Among 14 crystals that contain silicon, we look for one with a maximum zone-centre phonon frequency without LO shift of 401.18 cm⁻¹ within 20.00 cm⁻¹, calculating candidates one at a time with PBEsol in VASP 6.6.1.

Earlier calculations give the following values of volume per atom for the candidates.

| candidate | structure | volume per atom (Å³) |
|---|---|---|
| Al4SiO8 | C2/m | 9.586 |
| Si3GeC4 | P3m1 | 10.725 |
| GeSiC2 | P-4m2 | 11.092 |
| Si7C | P-4m2 | 17.260 |
| TiSi2SnO8 | Immm | 9.537 |
| Si7Ge | R3 | 18.295 |
| TiSi2SnO8 | Pmmm | 9.643 |
| Ru4Si3Ge | R3 | 13.202 |
| Li2SiTe3 | Imm2 | 28.705 |
| VRuSi | half-Heusler | 15.103 |
| TiNiSi4 | R-3m | 14.449 |
| TiCoSi | Pnma | 12.633 |
| NbSiAs | P4/nmm | 15.849 |
| TiSi2 | Fddd | 13.796 |

Previous results for crystals that contain silicon link a larger volume per atom mostly to a lower maximum zone-centre phonon frequency without LO shift, and the choice is based on this. TiCoSi comes first and gives 453.06 cm⁻¹. This is too high, so a crystal with a larger volume per atom follows: TiSi2 (13.796 Å³), which gives 441.63 cm⁻¹. The straight line through the last two results reaches the target near a volume per atom of 17.912 Å³. The nearest candidate left is Si7Ge (18.295 Å³), with 449.65 cm⁻¹. The result for Si7Ge moved away from the target, against the rule of thumb, so the volume per atom is not all that counts. The search continues. Since the result is too high, we turn to a larger volume per atom and take Li2SiTe3 (28.705 Å³). It gives 393.56 cm⁻¹. This is the crystal sought, and the search ends.